Finding which of the 13 crystals of space group P-43m has a longitudinal speed of sound of 14.124 km/s, within 0.300 km/s, meant calculating the candidates one after the other, which I did with PBEsol in the unnamed code. The following table gives the mean nearest-neighbour distance of all the candidates, as found in earlier calculations.

```
candidate,mean nearest-neighbour distance (Å)
Be4SO3,1.75
Ga4PN3,2.03
SnC7,1.70
Hf4PdPt3Ge4,2.63
In3BN4,1.83
B4PN3,1.66
Al4PN3,1.99
FeCu3Se4,2.36
TaCu3S4,2.32
Zn3BeS4,2.20
In4PN3,2.23
SiGe4Sn3,2.52
FeCu3S4,2.22
```

Since earlier results for crystals of space group P-43m show that a larger mean nearest-neighbour distance mostly comes with a lower longitudinal speed of sound, I let this guide the choice.

My first choice was Zn3BeS4, and its longitudinal speed of sound turned out to be 5.937 km/s.

Being too low, the result pointed to a crystal with a smaller mean nearest-neighbour distance. That was SnC7, at 1.70 Å, with a result of 10.253 km/s.

Since the result was below the target, I moved to B4PN3, with a smaller mean nearest-neighbour distance of 1.66 Å, and got 13.926 km/s.

That matches 14.124 km/s, so this crystal is the one the search was after.